The aim here is to find the strain along [0001] under uniaxial stress at which NiO (R-3m) has a uniaxial stress of −4.38 GPa, within 0.50 GPa. The uniaxial stress was calculated with rigid-ion Morse in LAMMPS 22 Jul 2025. Only the settings -1.6, -0.8, +0.8 and +1.6 % are accessible in these calculations.

The search begins at +1.6 %, with a result of 4.72 GPa. Our value is too high. We know that more stretching needs more tensile stress, so the next setting to try is −0.8 %, and it yields −2.32 GPa. A straight line through the last two runs reaches the target at about −1.50 %. The nearest available setting is −1.6 %, which gives −4.60 GPa. This is within the tolerance of the target, and the search ends here.